This section looks for one among 15 sheets that contain selenium with a band gap of 1.58 eV, within 0.05 eV. Candidates are calculated one at a time with r2SCAN+D4 in the unnamed code.

The following table collects known values. It lists the mean nearest-neighbour distance of each candidate, as found in earlier calculations.

| candidate | form | mean nearest-neighbour distance (Å) |
|---|---|---|
| GaInSe2 | 3 layers | 2.556 |
| Ga3InSe4 | 3 layers | 2.474 |
| Bi5SbSe9 | single layer | 2.865 |
| Bi4SeS5 | 3 layers | 2.778 |
| In2SeS | 4 layers | 2.585 |
| AlIn3Se4 | 4 layers | 2.543 |
| MgSbSe3 | 3 layers | 2.546 |
| Ga4TeSeS2 | single layer | 2.392 |
| InSe | 2 layers | 2.660 |
| Al5InTeSe3S2 | single layer | 2.421 |
| Al4In2TeSe3S2 | single layer | 2.426 |
| In2TeSe | single layer | 2.742 |
| In6TeSe3S2 | single layer | 2.615 |
| Al6TeSe3S2 | single layer | 2.412 |
| In4TeSeS2 | single layer | 2.584 |

Among sheets that contain selenium, the mean nearest-neighbour distance and the band gap mostly move in opposite directions. So a larger mean nearest-neighbour distance points to a smaller band gap. This guides the next choice.

Al6TeSe3S2 is the first candidate. Its band gap is 2.29 eV. The result is too high. The next candidate is InSe, with a larger mean nearest-neighbour distance of 2.660 Å. It gives 1.85 eV. A linear estimate from the last two results places the target near a mean nearest-neighbour distance of 2.812 Å. The closest remaining candidate is Bi4SeS5 (2.778 Å). It gives 0.81 eV. By a linear estimate, the target needs a mean nearest-neighbour distance of about 2.691 Å. Among the remaining crystals, In2TeSe is closest (2.742 Å). It gives 1.59 eV. The value is close enough to 1.58 eV. This crystal is therefore the answer.